Which of the crystals that contain lutetium has the wanted formation energy

The question here is which of 12 crystals that contain lutetium has a formation energy of -1.0497 eV/atom, within 0.1000 eV/atom. The formation energy is calculated with LAK in VASP 6.6.1, one candidate at a time. Each candidate's mean atomic mass is known in advance and appears in the table below.

| candidate | mean atomic mass (u) |
|---|---|
| CsLuS2 (R-3m) | 93.00 |
| LuYAl2O6 (R32) | 41.38 |
| Lu3MgO (Pm-3m) | 113.04 |
| CsLuSe2 (R-3m) | 116.46 |
| LuIr (CsCl type) | 183.59 |
| LuScO3 (R3m) | 53.58 |
| CsLuSeS (P2/m) | 104.73 |
| LaLuAl2O6 (Imm2) | 46.38 |
| LuScIn2N4 (Cm) | 63.20 |
| LuYF6 (P2/m) | 47.23 |
| LuRu2Si2 (I4/mmm) | 86.66 |
| LaLuF6 (P2/m) | 53.48 |

Earlier results for crystals that contain lutetium show that those with a higher mean atomic mass mostly have a higher formation energy. This guides the choice of the next candidate.

1. First we calculate LuScO3, which gives -3.8325 eV/atom.
2. Since the value falls short of the target, Lu3MgO was taken next because of its higher mean atomic mass of 113.04 u. The result is -1.2036 eV/atom.
3. A straight line through the last two results puts the target at a mean atomic mass of about 116.52 u. Of the remaining candidates, CsLuSe2 comes nearest (116.46 u), and it gives -1.8872 eV/atom.
4. Contrary to the rule of thumb, CsLuSe2 takes us further from the target. The mean atomic mass clearly does not decide everything, and we carry on. Since the value falls short of the target, LuIr was taken next because of its higher mean atomic mass of 183.59 u. The result is -1.0994 eV/atom.

The search therefore ends with this crystal.